# Strain along [111] under uniaxial stress required for a given volume per atom of FeCo (CsCl type)

The strain along [111] under uniaxial stress is sought at which FeCo (CsCl type) has a volume per atom of 11.44 Å³, with a tolerance of 0.01 Å³. Calculations with EAM in LAMMPS 22 Jul 2025 decide the question. Only the settings 0, +1, +2 and +3 % can be computed.

At 0 % the calculation yields 11.37 Å³.

Present result: too low. Relevant relation: stretching a crystal usually gives it more volume. Next setting: +1 %. Result at +1 %: 11.44 Å³. This meets the target: at +1 % the value is 11.44 Å³.